For Rh (fcc), the pressure is sought at which the electron mean free path at 300 K equals 8.45 nm to within 0.08 nm. The runs are done with r2SCAN in the unnamed plane-wave code. Runs are available only at 0, 5, 10 and 15 GPa.

The run at 10 GPa comes first and gives 8.98 nm. Too high, but the direction is not yet known, so the next run is at 15 GPa. It gives 9.51 nm. By a straight line through the two latest values, the target lies at about 5.0 GPa. At 5 GPa, the nearest setting, the result is 8.42 nm. This lies within the tolerance of the target, so the search ends.